## A target electron mean free path at 300 K among crystals of space group P-3m1

An electron mean free path at 300 K of 6.7 nm, within 0.3 nm, is the target for a search among 9 crystals of space group P-3m1. Each candidate is calculated in turn with r2SCAN in the unnamed code. Listed below is the Drude plasma energy of every candidate, as known from earlier calculations.

| candidate | Drude plasma energy (eV) |
|---|---|
| Hf3CN2 | 7.5 |
| Ti3MoGe2 | 3.4 |
| Sc2HfN3 | 5.3 |
| Ti3Cu2Mo | 3.7 |
| Zr3CN2 | 7.1 |
| Sc2TiN3 | 4.4 |
| Ti3MoSi2 | 3.4 |
| Sc2ZrN3 | 4.9 |
| Ti3CN2 | 6.6 |

Among crystals of space group P-3m1, a higher Drude plasma energy has mostly gone with a longer electron mean free path at 300 K in earlier results. The choice of candidate is guided by this. The first candidate is Ti3Cu2Mo, with a calculated electron mean free path at 300 K of 2.5 nm. A higher Drude plasma energy is sought because the last value is too low. The candidate Ti3CN2 (6.6 eV) is taken and gives 4.7 nm. As the last value lies below the target, Hf3CN2, with a higher Drude plasma energy of 7.5 eV, follows. It yields 6.5 nm. The result for Hf3CN2, 6.5 nm, meets the target.